Search among crystals of space group Pnma for a target minimum optical phonon frequency

Among 12 crystals of space group Pnma, one with a minimum optical phonon frequency of 101.1 cm⁻¹, within 5.0 cm⁻¹, was sought. Each candidate was calculated in turn with PBEsol in VASP 6.6.1. For each candidate, the volume per atom from earlier calculations is given here.

```
candidate  volume per atom (Å³)
KNaSe                      27.5
NiGe                       13.1
ZrMoSi                     16.5
AlHO2                       7.3
Pd2Si                      14.0
NbPdSi                     14.8
KNaS                       24.6
HfFeSi                     14.1
BaBr2                      32.7
KNaTe                      33.2
FeB2                        7.0
HfRuSi                     15.5
```

Among crystals of space group Pnma, a larger volume per atom mostly went with a lower minimum optical phonon frequency in earlier results, and the search made use of this.

First, HfRuSi was calculated, giving 89.6 cm⁻¹. Being too low, this pointed to a crystal with a smaller volume per atom. The choice was HfFeSi, with 14.1 Å³, and it gave 103.8 cm⁻¹. This crystal met the target of 101.1 cm⁻¹ and was therefore the one sought.